Here we have 12 crystals that contain phosphorus. We want one whose minimum direct gap is 2.06 eV, give or take 0.05 eV. The runs use PBE0@PBE in GPAW, one candidate at a time. The structures used here come from an earlier relaxation with r2SCAN.

The mean atomic mass is already known for every candidate. The table lists it.

```
candidate          mean atomic mass (u)
AlIn2SbP2 (Imm2)                  73.39
Y2BeP2S (P-6m2)                   46.81
Ga2AsP (P-4m2)                    61.34
BaCd2P2 (P-3m1)                   84.82
Al2PN (P-4m2)                     24.74
SrCa3Zn2P4 (Amm2)                 46.25
Al3InP4 (Pm)                      39.96
CsK2P (Heusler)                   60.52
InP (wurtzite)                    72.90
GaP (wurtzite)                    50.35
B2PN (P-4m2)                      16.65
Ga6AsP5 (P3m1)                    54.01
```

Earlier results for crystals that contain phosphorus show a pattern. Those with a higher mean atomic mass mostly have a smaller minimum direct gap. We use this to choose the next candidate. We start with CsK2P. The result is 2.52 eV. This lies above the target. So we move to a higher mean atomic mass. AlIn2SbP2 has 73.39 u and gives 1.60 eV. The straight line through the last two results reaches the target at a mean atomic mass of about 66.95 u, and Ga2AsP (61.34 u) is closest among those left. It gives 2.62 eV. Linear estimate puts the mean atomic mass at about 67.96 u, so InP (72.90 u) is next. It gives 2.02 eV. This crystal meets the target of 2.06 eV. The search ends after four runs.